### Finding the biaxial strain in the (0001) plane that gives ScAlN2 (P3m1) the wanted minimum optical phonon frequency

Goal: find the biaxial strain in the (0001) plane at which ScAlN2 (P3m1) has a minimum optical phonon frequency of 214.9 cm⁻¹, give or take 2.0 cm⁻¹. Method: PBE in VASP 6.6.1. The runs are limited to the following settings: -3, -1.5, 0, +1.5 and +3 %.

Starting point 0 %, result 201.9 cm⁻¹. Below target. To see which way to go, the next run is at −3 %, with 178.1 cm⁻¹. A linear estimate gives about +1.6 %. The closest available setting is +1.5 %, with 213.7 cm⁻¹. Close enough to the target of 214.9 cm⁻¹. Done after three runs.